At which biaxial strain in the (001) plane does the density of Pb2SeS (P4/nmm) reach 7.903 g/cm³, within 0.020 g/cm³? Calculations with r2SCAN in GPAW 26.7.0 can answer this. Runs were possible at a fixed set of settings only. These were -1.5, -0.75, 0, +0.75 and +1.5 %.

The first run is at 0 %. It gives 7.789 g/cm³. The current value is too low. Here the physics helps, since stretching a crystal usually lowers its density. The next setting is therefore -1.5 %. It gives 8.003 g/cm³.

A linear estimate puts the target at roughly -0.80 %. We try -0.75 %, the nearest setting, and get 7.896 g/cm³. The target is reached, and the search ends after three runs.